Dependence of the minimum direct gap of PbS (rock salt) on biaxial strain in the (001) plane

Calculations with PBE in CP2K 2026.2 were used to find the biaxial strain in the (001) plane at which PbS (rock salt) has a minimum direct gap of 0.51 eV, within 0.01 eV. Runs can be performed at 0, +0.75, +1.5 and +2.25 %, and at no other setting.

A first calculation at +0.75 % yielded 0.45 eV. The value was too low, but one run cannot show the direction. We therefore ran a second calculation at +1.5 % and obtained 0.48 eV. A straight line through the last two runs reaches the target at about +2.25 %. The nearest available setting is +2.25 %, which gave 0.51 eV. This lies within the tolerance of the target value. No further runs are needed.